# Tuning the density of TaVCo6 (P-6m2) by pressure

This exercise finds the pressure giving TaVCo6 (P-6m2) a density of 11.219 g/cm³, within 0.020 g/cm³. All runs are r2SCAN calculations in VASP 6.6.1. Only the settings 0, 4, 8 and 12 GPa are available for runs.

We start at 0 GPa and obtain 10.916 g/cm³. It is known that pressure raises the density. The value so far is too low, so the next run uses 4 GPa, with a result of 11.074 g/cm³. A straight line through the last two runs reaches the target at about 7.7 GPa. The nearest available setting is 8 GPa, which gives 11.225 g/cm³. The deviation from the target of 11.219 g/cm³ is within the tolerance, so no further runs are needed.